**A crystal with the wanted minimum direct gap among crystals of space group C2/m**

We looked for a crystal with a minimum direct gap of 1.461 eV, give or take 0.050 eV, among 10 crystals of space group C2/m. Candidates were calculated one by one with LDA in SIESTA 5.4.2. For the structures, we relied on a prior relaxation with r2SCAN+D3(BJ). The table below gives the known mean atomic mass of each candidate.

| candidate | mean atomic mass (u) |
|---|---|
| ZrHf4S10 | 75.1 |
| WMoSe4 | 99.3 |
| Sn3Se2S4 | 71.4 |
| ZrHf4Se10 | 106.3 |
| Pt2Sn3S10 | 71.1 |
| Hg3Bi2S2Cl8 | 91.2 |
| InSe | 96.9 |
| GaS | 50.9 |
| GaTe | 98.7 |
| BiI | 167.9 |

In earlier results for crystals of space group C2/m, the ones with a higher mean atomic mass have mostly had a smaller minimum direct gap. We use this to pick the next candidate.

First up is Sn3Se2S4. Its minimum direct gap comes out at 0.993 eV. Too low. We move to a lower mean atomic mass and try GaS (50.9 u), which gives 1.774 eV. The last two results, joined by a straight line, point to a mean atomic mass near 59.1 u. Of the remaining crystals, Pt2Sn3S10 fits best (71.1 u). Its result is 1.393 eV. We stopped here without finding a suitable crystal. Judging by the data collected and the rule that guided the choices, a mean atomic mass from 50.9 u to 71.1 u is what's needed. None of the candidates not yet computed sits in that window. The best we got was 1.393 eV, for Pt2Sn3S10.